The question here is at which thickness of a film with (101) faces the ionisation energy of TiO2 (I4_1/amd) reaches 8.140 eV, within 0.020 eV. We'll answer it with r2SCAN calculations in the unnamed code. We can only run it at 3.5, 7, 10.5 and 14 Å, so those are the settings to pick from.

First try: 14 Å, which gives 7.742 eV. Here the first run already used the outermost setting and landed too low. With only one side left to try, we take 7 Å, and the result is 7.969 eV. The last step helped but fell short. Going on to 3.5 Å, we get 8.153 eV. This result meets the target within the tolerance, and with three runs made, we're finished.